Runs with PBE in SIESTA were used to locate the biaxial strain in the (001) plane at which the strain normal to the plane of LiZnP (half-Heusler) equals -0.644 % to within 0.100 %. The set of possible settings is fixed: -2, -1, +1 and +2 %.

At -1 %, the first calculation gives 0.499 %. So far the value is too high. The next setting follows from the fact that a crystal that is stretched in a plane usually gets thinner across it, which points to +2 %. Its result is -1.163 %. From the last two runs, a linear estimate lands at about +1.1 %. At +1 %, the closest setting available, the result is -0.625 %. This is close enough to -0.644 %, and the search ends after three runs.